A target band gap among films with (10-11) faces

Among 8 films with (10-11) faces, we look for one with a band gap of 1.7 eV, to within 0.1 eV. Each candidate is calculated in turn, with r2SCAN in the unnamed plane-wave code.

We start from known values. Earlier calculations give the following mean nearest-neighbour distances:

```
candidate        crystal structure                     film  mean nearest-neighbour distance (Å)
HfCu2P2(10-11)               P-3m1                    8.6 Å                               2.3330
SiO2(10-11)                      –   14 Å, O at the surface                               1.5861
ThCd2(10-11)                P6/mmm                   15.9 Å                               3.0514
Ti(10-11)                      hcp                    6.6 Å                               2.8020
Si6SO11(10-11)                   –   14 Å, S at the surface                               1.6325
B(10-11)                      R-3m                    4.0 Å                               1.6790
Ru(10-11)                      hcp                    8.2 Å                               2.5556
Si6SeO11(10-11)                  –  14 Å, Se at the surface                               1.6616
```

Earlier results give a guide for films with (10-11) faces: when the mean nearest-neighbour distance is larger, the band gap is mostly smaller.

1. The first candidate is HfCu2P2(10-11), and its band gap comes out as 0.0 eV.
2. Below the target, so we choose SiO2(10-11), whose mean nearest-neighbour distance of 1.5861 Å is smaller, and obtain 2.8 eV.
3. That is too high, so next we take a crystal with a larger mean nearest-neighbour distance: Si6SeO11(10-11), whose mean nearest-neighbour distance is 1.6616 Å. It gives 1.7 eV.

Close enough to 1.7 eV. This crystal is the one we were after.